We look for the biaxial strain in the (010) plane that brings the minimum direct gap of Sr2MgB2O6 (C2/m) to 4.39 eV, to within 0.02 eV, with WC calculations run in SIESTA 5.4.2. Relaxation of the structures had been done earlier, with PBE. Only -1.5, -0.75, 0, +0.75 and +1.5 % are available as settings for the runs.

The run at 0 % comes first and returns 4.48 eV. That is too high, and one run does not show which way to go, so a second run follows at -0.75 %: 4.56 eV.

The linear estimate from the last two runs is about +0.84 %, so the next run is at +0.75 %, the closest available setting: 4.39 eV. That meets the target 4.39 eV within the tolerance. Search complete after three runs.